The question is which of 11 crystals of space group Cmm2 has a mean nearest-neighbour distance of 2.058 Å, within 0.030 Å. The mean nearest-neighbour distance is calculated with PBE+D3(BJ) in VASP, one candidate at a time.

For all candidates, the mean atomic mass is known beforehand:

| candidate | mean atomic mass (u) |
|---|---|
| ZrTi3N4Cl4 | 36.1 |
| Li2TeO3 | 31.6 |
| B2SbN | 39.3 |
| InB7N8 | 18.9 |
| HfTi3N4Cl4 | 43.3 |
| Ti3SnN4Cl4 | 38.3 |
| CuSn2O3 | 58.2 |
| MgSn2O3 | 51.6 |
| CdSn2O3 | 66.3 |
| B2AsN | 27.6 |
| AlB7N8 | 13.4 |

The choice is guided by a trend seen in earlier results for crystals of space group Cmm2: a higher mean atomic mass mostly goes with a larger mean nearest-neighbour distance. I began with B2AsN and got a mean nearest-neighbour distance of 1.586 Å. That is too low, so a crystal with a higher mean atomic mass comes next: MgSn2O3, whose mean atomic mass is 51.6 u. It gives 2.075 Å. With that, the search is over, since this crystal meets the target within tolerance.